Calculations with PET-OMat-S in UPET, carried out for one candidate at a time, are used to find which of 11 crystals that contain hafnium has a bulk modulus of 254.6 GPa within 8.0 GPa.

The table below lists the volume per atom of each candidate, taken from earlier calculations.

```
candidate    structure  volume per atom (Å³)
ZrHfTi2Si8        Amm2                 15.51
HfTi5C3N3           Pm                 10.30
HfSe2           Pca2_1                 23.18
Zr2Hf2NbVN6       P3m1                 11.29
ZrHfSiC         P4/mmm                 16.13
HfVGe2            R-3m                 17.78
Hf5NbCN5          P3m1                 11.71
Zr3HfN4          Pm-3m                 12.01
HfMoSi2C4         P3m1                 12.47
Li2HfNiS4         P2/m                 17.11
HfGa4            Im-3m                 24.26
```

In earlier work on crystals that contain hafnium, crystals with a larger volume per atom were mostly found to have a lower bulk modulus. The search uses this tendency to select candidates.

For the first candidate, Zr3HfN4, the calculation gives 243.5 GPa.

This is too low, so a crystal with a smaller volume per atom is taken next: Hf5NbCN5, whose volume per atom is 11.71 Å³. It gives 254.6 GPa.

With its result inside the tolerance, this crystal is the one sought, and no further candidates are examined.